Which of 9 crystals that contain sulfur has a band gap of 1.65 eV, within 0.08 eV? The band gap is calculated for one candidate at a time with HSE06 in VASP. For each candidate, the formation energy is already known from previous calculations:

| candidate | formation energy (eV/atom) |
|---|---|
| CuSbS2 (Pnma) | -0.30 |
| CdCu2SnSe2S2 (Pc) | -0.51 |
| Pb8Te3SeS4 (Pm) | -0.51 |
| MgAg2GeSe2S2 (Fmm2) | -0.58 |
| LiTaS3 (R3c) | -1.04 |
| Mg2AlAgS4 (I-42m) | -1.23 |
| Mg2ZnCd2S5 (Imm2) | -1.10 |
| RbKS (P4/nmm) | -1.07 |
| CuInS2 (R-3m) | -0.53 |

Earlier results for crystals that contain sulfur show that those with a higher formation energy mostly have a smaller band gap. This guides the choice among the candidates.

1. The first candidate is MgAg2GeSe2S2, with a band gap of 1.46 eV.
2. The result is below the target. We turn to RbKS, whose formation energy is lower at -1.07 eV/atom, and obtain 3.11 eV.
3. Since the value exceeds the target, LiTaS3 follows, with a higher formation energy of -1.04 eV/atom. It yields 1.66 eV.

With a value this close to the target of 1.65 eV, this crystal is the answer, found after three runs.